## NiPt (P4/mmm): finding the biaxial strain in the (100) plane that gives the wanted density

Here we look for a biaxial strain in the (100) plane that brings the density of NiPt (P4/mmm) to 15.846 g/cm³. The tolerance is 0.030 g/cm³. The runs use r2SCAN in the unnamed plane-wave code. The calculations can be done at -1.2, 0, +1.2 and +2.4 %. No other settings are available.

At 0 %, the first run gives 16.061 g/cm³. With the value too high, we look to what we know: stretching a crystal usually lowers its density. This points to +2.4 %, which gives 15.598 g/cm³. Using a straight line through the last two runs, we expect the target near +1.1 %. The closest setting is +1.2 %, and it gives 15.837 g/cm³. That falls within the tolerance. We are done after three runs.